### Choice of pressure for a target volume per atom in Ni3Sn2S2 (R-3m)

The task in this entry is to find the pressure at which the volume per atom of Ni3Sn2S2 (R-3m) comes to 15.1 Å³, with a tolerance of 0.1 Å³. I use r2SCAN in the unnamed code. For this question I am restricted to runs at 0, 2.5, 5 and 7.5 GPa.

A first calculation at 5 GPa yields 15.4 Å³. Because pressure lowers the volume per atom, a value that is too high tells me which side to search. I choose 7.5 GPa and obtain 15.1 Å³. The result falls inside the tolerance, and I stop the search at this point.